For W4MoN5 (P-6m2), the task is to find the strain along [0001] under uniaxial stress at which the volume per atom comes to 9.81 Å³, give or take 0.01 Å³. The runs were done with MACE-MPA-0 in MACE 0.3.16. One thing to be aware of is that the setting cannot be varied freely. Runs are possible at -1, -0.5, 0, +0.5 and +1 % and at no other values.

A first run at 0 % gives 9.86 Å³. The current result is too high, and stretching a crystal usually gives it more volume. Putting those two together, the next setting to try was -1 %. It gave 9.81 Å³. That is close enough to 9.81 Å³, so no further runs were needed.